Crystals of space group R3m: search by minimum direct gap

Target: minimum direct gap = 1.03 eV ± 0.07 eV. Candidates: 10 crystals of space group R3m. Method: LDA in Quantum ESPRESSO, one candidate per run. All calculations use structures previously relaxed with r2SCAN.

For every candidate the mean atomic mass is available in advance:

| candidate | mean atomic mass (u) |
|---|---|
| Sc3AlInN5 | 35 |
| AlBP2 | 25 |
| Sc3In2N5 | 43 |
| Sc2AlIn2N5 | 42 |
| AlSiP | 29 |
| ScGe3H3O6 | 28 |
| Al3Ga2As5 | 60 |
| Al5B2As7 | 49 |
| AlBAs2 | 47 |
| AlBN2 | 16 |

For crystals of space group R3m, earlier results indicate that the minimum direct gap is mostly smaller where the mean atomic mass is higher. The search uses this as a guide. Calculation begins with Al3Ga2As5, which gives 0.82 eV. The result falls short of the target. The next candidate has a lower mean atomic mass: Al5B2As7 (49 u), giving 0.41 eV. Deviation: the result for Al5B2As7 lies further from the target, although its mean atomic mass suggested otherwise. The mean atomic mass is not decisive by itself. The search is continued. Since the value lies below the target, Sc3In2N5 is chosen for its lower mean atomic mass of 43 u. It yields 1.02 eV. This crystal is the one sought, and the search ends after three runs.